### Screening crystals of space group Cmmm that contain aluminium by Fermi velocity

Which of 10 crystals of space group Cmmm that contain aluminium attains a Fermi velocity of 5.7 ×10⁵ m/s, within a tolerance of 0.2 ×10⁵ m/s? Candidates are calculated in turn, at the r2SCAN level in GPAW. The mean atomic mass is already known for every candidate and is listed in the following table.

```
candidate  mean atomic mass (u)
AlW                         105
TiAl3                        32
NbAl                         60
Ti2AlCu                      47
AlAg                         67
TaAl3                        65
TaAl                        104
AlAu                        112
NbAl3                        43
AlMo                         61
```

The choice is guided by earlier results for crystals of space group Cmmm that contain aluminium, in which the Fermi velocity is mostly higher where the mean atomic mass is higher.

The calculation for AlAg, the first candidate, yields 10.9 ×10⁵ m/s.

To lower the result, a candidate with a lower mean atomic mass is needed, and TiAl3 (32 u) is calculated next, giving 5.0 ×10⁵ m/s.

Of the candidates not yet calculated, NbAl3, with a mean atomic mass of 43 u, lies nearest to the linear estimate of 36 u. It gives 5.6 ×10⁵ m/s.

The target of 5.7 ×10⁵ m/s is matched to within the tolerance, and the search among the crystals stops here.